## Which of the crystals of space group C222 that contain sulfur comes closest to a target mean nearest-neighbour distance?

Which of 9 crystals of space group C222 that contain sulfur has a mean nearest-neighbour distance of 2.17 Å, within 0.01 Å? The mean nearest-neighbour distance is calculated with MACE-MPA-0 in MACE 0.3.16, one candidate at a time. We already know the mean atomic mass of all candidates:

| candidate | mean atomic mass (u) |
|---|---|
| Cd6TeSeS4 | 84.1 |
| Zn5Te2SeS2 | 72.5 |
| ZrTi3S8 | 40.9 |
| ZrHf2TiS8 | 62.7 |
| Zr3HfS8 | 59.1 |
| Zr2HfGeS8 | 57.5 |
| Zr2HfTiS8 | 55.4 |
| Si2GeS6 | 35.7 |
| Ge2BiSb3S8 | 69.7 |

Among crystals of space group C222 that contain sulfur, a higher mean atomic mass mostly goes with a larger mean nearest-neighbour distance, according to earlier results. This helps us choose the next candidate.

Starting with Zn5Te2SeS2, we find a mean nearest-neighbour distance of 2.48 Å. Too high. We therefore choose ZrTi3S8, whose mean atomic mass is lower (40.9 u), and find 2.41 Å. The result is above the target. The next candidate should have a lower mean atomic mass, so we take Si2GeS6 (35.7 u) and obtain 2.17 Å. This crystal meets the requirement, and we stop here after three runs.